Crystals of space group C2/m: search by density

This page follows a search among 12 crystals of space group C2/m for a density of 7.5 g/cm³, within 0.3 g/cm³. Each candidate gets its own PBE calculation in VASP 6.6.1. For each candidate we already know the mean atomic mass, as listed below.

\begin{tabular}{lr}
\hline
candidate & mean atomic mass (u) \\
\hline
TaNbV2O8 & 42 \\
AlIn2Cu3O6 & 45 \\
HfTi2SiO8 & 36 \\
Ca4NbSbS8 & 45 \\
Ta3AlCo8 & 87 \\
LiPSe2 & 49 \\
Ta3Mo4 & 132 \\
TiV2WO8 & 38 \\
YIn3N4 & 61 \\
Sr4CuAgO8 & 46 \\
SiGe3 & 61 \\
HfTa3O8 & 71 \\
\hline
\end{tabular}

For crystals of space group C2/m, earlier results link a higher mean atomic mass to a higher density in most cases, and we pick candidates accordingly. The first candidate is LiPSe2, and its density comes out as 3.7 g/cm³. We need a higher result, so we take Ta3AlCo8, with a higher mean atomic mass of 87 u. The calculation gives 11.7 g/cm³. A straight line through the last two results puts the target at a mean atomic mass of about 67 u. Of the crystals left, HfTa3O8 comes nearest, with 71 u. It gives 9.6 g/cm³. This is too high, so we move to a crystal with a lower mean atomic mass: YIn3N4, with 61 u. It gives 7.5 g/cm³. So this crystal is the one we look for, found after four runs.